At what pressure is the lattice parameter c of ZnAl2GeO6 (P-6m2) equal to 11.882 Å, within 0.010 Å? We settle this with LDA calculations in CP2K 2026.2. Calculations can be done at 0, 1.5, 3 and 4.5 GPa and at no other settings.

Starting at 0 GPa, we obtain 11.969 Å. The current value is too high. From physics, pressure usually shortens the lattice parameters, so the search moves on to 1.5 GPa. The result is 11.877 Å.

That meets the target, so we stop after two runs. Between the runs, interpolation suggests 11.882 Å is reached precisely at about 1.42 GPa.